## Crystals that contain nitrogen: screening for a target band gap

Our aim is a crystal with a band gap of 3.55 eV, within 0.20 eV, among 12 crystals that contain nitrogen. We calculate candidates one after the other with r2SCAN in VASP.

For each candidate, the volume per atom is already known from earlier calculations:

```
candidate	structure	volume per atom (Å³)
Si3N4	Fd-3m	8.2
BN	Amm2	9.0
Si3N4	P31c	10.4
Mg3MoN4	Pmn2_1	12.8
BiS2N	R-3m	17.9
HfN	rock salt	11.5
Al4AsN3	P-43m	13.0
GaN	zinc blende	11.4
Al2InN3	Imm2	11.9
BN	Fmm2	9.5
Ta3N5	Cmcm	12.8
Ga3AlN4	Cmm2	11.2
```

Among crystals that contain nitrogen, a larger volume per atom mostly goes with a smaller band gap, according to earlier results. The search uses this to pick candidates.

The search begins with Al4AsN3. Its band gap is 0.00 eV.

To bring the value up, we take Si3N4 (Fd-3m), a crystal with a smaller volume per atom of 8.2 Å³. The result is 4.05 eV.

A linear estimate from the last two results suggests a volume per atom of roughly 8.8 Å³. The closest remaining candidate is BN (Amm2), with 9.0 Å³, whose calculation yielded 4.83 eV.

BN (Amm2) does not follow the rule of thumb: its result moves away from the target. Other factors besides volume per atom play a part, and we keep searching. We are above the target and move to a larger volume per atom: Si3N4 (P31c), at 10.4 Å³, yields 5.34 eV.

The result for Si3N4 (P31c) moves away from the target, against the rule of thumb, so volume per atom does not decide everything. We continue the search. To bring the value down, we take Mg3MoN4, a crystal with a larger volume per atom of 12.8 Å³. The result is 3.47 eV.

This crystal is the one the search looks for, so it ends here.